# Control of the minimum direct gap of LiCl (rock salt) by the pressure

Which pressure gives LiCl (rock salt) a minimum direct gap of 7.134 eV, within 0.030 eV? Runs with RPBE in Elk 10.4.9 settle the question. Relaxation of the crystal structures was done first, with r2SCAN. Calculations are available only at the following settings: 0, 1.5, 3, 4.5 and 6 GPa.

At 0 GPa, the first run yields 6.710 eV. A value that is too low at an extreme setting leaves one direction open. The search moves to 3 GPa, which gives 7.136 eV. The result meets the target of 7.134 eV within the tolerance, so no further run is needed. The search took two runs. An interpolation between the runs gives about 2.99 GPa for exactly 7.134 eV.